### Step by step: reaching a chosen band gap in Lu2Ge2O5 (P-3m1) by changing the pressure

Using PBEsol in FLEUR MaX-R8.1, we calculate the band gap of Lu2Ge2O5 (P-3m1) at several settings of the pressure, looking for the one that gives 0.61 eV within 0.01 eV. Before these calculations, the crystal structures had been relaxed with a different method, PBE. Runs are available at 0, 2, 4 and 8 GPa and at no other settings.

To begin, we try 8 GPa. The result is 0.45 eV. The value from the first run, made at the end of the range, is too low. The remaining settings all lie on one side, so 4 GPa comes next. It yields 0.56 eV. From a linear estimate through the last two runs we get about 2.2 GPa, so we run at the nearest available setting, 2 GPa. It gives 0.61 eV. That result is close enough to 0.61 eV, and we can stop.